# Elastic constant C11 among crystals that contain zinc

The aim is to identify, among 17 crystals that contain zinc, a crystal whose elastic constant C11 is 70 GPa within 3 GPa. Calculations with PBEsol in ABINIT are performed on one candidate at a time. The formation energies of the candidates are known from previous calculations and are given below.

| candidate | structure | formation energy (eV/atom) |
|---|---|---|
| Zn2HgSe2S | I-4m2 | −0.530 |
| Zn3HgSe2S2 | P3m1 | −0.576 |
| CaZn3O4 | P-43m | −1.788 |
| MgZn2TeS2 | P3m1 | −0.823 |
| ZnSe | zinc blende | −0.666 |
| Zn3CdSeS3 | P3m1 | −0.716 |
| MgZn2Se2S | I-4m2 | −0.875 |
| ZnBeTeSe | P3m1 | −0.520 |
| Zn2CdTeS2 | P3m1 | −0.565 |
| ZnTe | zinc blende | −0.395 |
| Zn2BeS3 | R3m | −0.885 |
| ZnIn2 | fluorite | 0.040 |
| MgZnSe2 | R-3m | −0.809 |
| Zn2CdSe2S | I-4m2 | −0.657 |
| Zn3HgSeS3 | P3m1 | −0.599 |
| Zn2HgTe3 | I-4m2 | −0.305 |
| Zn2HgTeS2 | P3m1 | −0.415 |

In crystals that contain zinc, a higher formation energy has usually been associated with a lower elastic constant C11. This observation, limited to crystals that contain zinc, guides the order in which candidates are examined. Starting with Zn2HgSe2S, the calculated elastic constant C11 amounts to 96 GPa. This result is too high, so a crystal with a higher formation energy is taken next: ZnIn2, whose formation energy is 0.040 eV/atom. It gives 72 GPa. With this value the search is complete, as this crystal meets the requirement.